**Selecting a crystal with a target bulk modulus from crystals that contain lanthanum**

To identify a crystal with a bulk modulus of 170.7 GPa (tolerance 5.0 GPa) among 10 crystals that contain lanthanum, PBE calculations were run in VASP 6.6.1 for one candidate at a time.

Earlier calculations had given the formation energy of every candidate. These values are collected in the following table.

```
candidate          structure  formation energy (eV/atom)
LaAlO3      cubic perovskite                       -3.31
LaTi2TaO8              I-4m2                       -2.99
LaSe               rock salt                       -2.00
Cs2NaLaCl6             Fm-3m                       -2.19
LaBi               rock salt                       -1.07
LaAs               NiAs type                       -1.37
La4BiSb                 I4mm                       -0.83
La3AlGe                Pm-3m                       -0.10
La4PN3                 Pm-3m                       -1.16
La3InSi                Pm-3m                       -0.26
```

Earlier results for crystals that contain lanthanum showed that those with a higher formation energy mostly had a lower bulk modulus. This guided the choice of candidates.

The search began with La4BiSb, which gave 49.1 GPa. The result was too low, so a crystal with a lower formation energy was chosen next: LaTi2TaO8, with a formation energy of -2.99 eV/atom. It gave 169.2 GPa. This matched the target of 170.7 GPa within the tolerance, so this crystal was the one being looked for.